## Picking one of the crystals that contain lithium to match a minimum direct gap

Among 11 crystals that contain lithium, I searched for a minimum direct gap of 7.75 eV within 0.10 eV, running vdW-DF3-opt2 in Quantum ESPRESSO for one candidate at a time. For reference, here is the volume per atom of every candidate, taken from earlier calculations:

| candidate | volume per atom (Å³) |
|---|---|
| BaCaLi2As2 (P-3m1) | 23.11 |
| BaCaLi2Sb2 (P-3m1) | 27.32 |
| BaCaLi2Bi2 (P-3m1) | 28.82 |
| LiInSeS (I2_12_12_1) | 24.31 |
| LiGaSeS (I2_12_12_1) | 21.49 |
| Li2Ga2TeO3 (C2) | 17.25 |
| LiIO3 (P6_3) | 12.86 |
| Li2HfF6 (P-31m) | 10.97 |
| Li2Ga2TeS3 (C2) | 22.04 |
| LiNbO3 (P4mm) | 12.58 |
| Li2Ga2TeSe3 (C2) | 24.65 |

Among crystals that contain lithium, a larger volume per atom has mostly gone with a smaller minimum direct gap in earlier results, so the search uses that.

1. The calculated minimum direct gap of LiIO3, the first candidate, is 3.27 eV.
2. Too low, so next a crystal with a smaller volume per atom: Li2HfF6 (10.97 Å³), which gives 7.72 eV.

This crystal meets the target within the tolerance. Total: two runs.